NaAs (P2_12_12_1): setting the change in volume per atom through the choice of pressure

Which pressure brings the change in volume per atom of NaAs (P2_12_12_1) to −5.772 %, within 0.400 %? Calculations with LDA in SIESTA 5.4.2 can answer this. Please keep in mind that only 1, 2, 3 and 4 GPa can be computed. Intermediate settings are not accessible.

At 4 GPa, the calculation gives −10.345 %.

Since the starting point was an extreme setting and the result was too low, the search can only move in one direction. The next candidate is 2 GPa, and it yields −5.963 %.

This meets the target within the tolerance. The search is complete after two runs.